The search covers 13 crystals of space group I-4m2 and looks for an elastic constant C33 of 110.7 GPa ± 6.0 GPa. Each candidate gets its own PBE calculation in Quantum ESPRESSO. Each candidate already has a calculated mean nearest-neighbour distance. The values are these:

```json
[
  {"candidate": "In3SbP2", "mean nearest-neighbour distance (Å)": 2.6463},
  {"candidate": "AlGa2Sb3", "mean nearest-neighbour distance (Å)": 2.6888},
  {"candidate": "ScTaO4", "mean nearest-neighbour distance (Å)": 2.0001},
  {"candidate": "Si5Sn", "mean nearest-neighbour distance (Å)": 2.4230},
  {"candidate": "HfSi2SnO8", "mean nearest-neighbour distance (Å)": 1.7242},
  {"candidate": "AlGa2As3", "mean nearest-neighbour distance (Å)": 2.4840},
  {"candidate": "AlGa2P3", "mean nearest-neighbour distance (Å)": 2.3817},
  {"candidate": "TiWO4", "mean nearest-neighbour distance (Å)": 1.9655},
  {"candidate": "AlGa2As2P", "mean nearest-neighbour distance (Å)": 2.4395},
  {"candidate": "LuTaO4", "mean nearest-neighbour distance (Å)": 2.0112},
  {"candidate": "AlIn2As2P", "mean nearest-neighbour distance (Å)": 2.5416},
  {"candidate": "Al3As2N", "mean nearest-neighbour distance (Å)": 2.2334},
  {"candidate": "In3As2P", "mean nearest-neighbour distance (Å)": 2.6357}
]
```

Among crystals of space group I-4m2, earlier results show that a larger mean nearest-neighbour distance mostly goes with a lower elastic constant C33. This guides the choice.

The first calculation treats Si5Sn and yields 128.6 GPa. Since the value is too high, we choose AlGa2As3, whose mean nearest-neighbour distance is larger at 2.4840 Å. Its result is 100.4 GPa. A straight line through the last two results puts the target at a mean nearest-neighbour distance of about 2.4617 Å. Of the remaining candidates, AlGa2As2P comes closest (2.4395 Å) and gives 109.1 GPa. This crystal is the one the search looks for, and the search ends after three runs.